We have 10 crystals that contain oxygen. We want one with an effective electron mass of 0.12 mₑ, give or take 0.02 mₑ. Each candidate is calculated separately with PBE+D3(BJ) in CP2K. The structures were relaxed beforehand. That was done with PBEsol.

First, the known values. Earlier calculations give each candidate's band gap, as listed here.

| candidate | band gap (eV) |
|---|---|
| MgZn4O5 (Cm) | 1.1 |
| Li2SeO4 (Cmcm) | 3.5 |
| GaBSO2 (Ima2) | 1.6 |
| SnSiO4 (P2) | 2.2 |
| Al2GaInO6 (R3) | 3.1 |
| Mg2As2O7 (C2/m) | 3.1 |
| ZnCO3 (R-3c) | 3.7 |
| Cd4SiSnO8 (I-4) | 1.0 |
| MgZn2Cd2O5 (Cm) | 0.5 |
| Li2Sn2O5 (Ccc2) | 2.0 |

Earlier results give us a hint for crystals that contain oxygen. Those with a larger band gap mostly have a larger effective electron mass as well. We let this guide the choice.

Take SnSiO4 first. It gives 0.47 mₑ. Too high. We move to Cd4SiSnO8, whose band gap is smaller at 1.0 eV. That gives 0.23 mₑ. That is too high. So we want a crystal whose band gap is smaller. We take MgZn2Cd2O5, with a band gap of 0.5 eV. It gives 0.13 mₑ. That result falls inside the tolerance. The search ends here with this crystal, after three runs.